### Screening crystals of space group R3 by band gap

Question: which of 10 crystals of space group R3 has a band gap of 2.828 eV, within 0.100 eV? We calculate the band gap one candidate at a time, using PBE in GPAW. We did not relax the structures again here. They had already been relaxed with PBEsol. Known values of mean atomic mass for the candidates:

```
candidate   mean atomic mass (u)
Mg2SiGeO6                     25
Li2MoGeS6                     37
Hf3Si3N8                      52
TiAlGa2O6                     31
AlGaIn2Se6                    80
TiWH2O6                       33
Mg2SiSnO6                     29
Pt3TeSe3S2                   113
AlBi3O6                       75
ZrZn2GeO6                     39
```

The choice is guided by earlier results for crystals of space group R3. They show that a higher mean atomic mass mostly comes with a smaller band gap.

1. Candidate 1 is AlBi3O6. It gives 2.219 eV.
2. Too low. We move to a lower mean atomic mass and try Hf3Si3N8 (52 u). The result is 2.813 eV.

This is the crystal the search was after. It took two runs to find it.